For HgO (Pnma), the share of Hg replaced by Cd is sought that gives a volume per atom of 15.1 Å³ to within 0.4 Å³. Each setting is evaluated with rVV10 in the unnamed plane-wave code. Calculations are available only at 0, 25, 50, 75 and 100 %, so the question can be answered only for these settings.

The search begins at 0 %, where the result is 17.1 Å³.

Because the opening run at the extreme end of the range already produced a value above the target, the search could move in one direction only. At 50 % the result was 14.4 Å³.

As the target lies between the results for 0 % and 50 %, the next setting chosen is 25 %, with a result of 16.2 Å³.

The target 15.1 Å³ falls between the results for 25 % and 50 %, which are adjacent settings. Both miss the tolerance. Closest: 50 %, at 14.4 Å³. A straight line between the two results crosses the target near 40 %.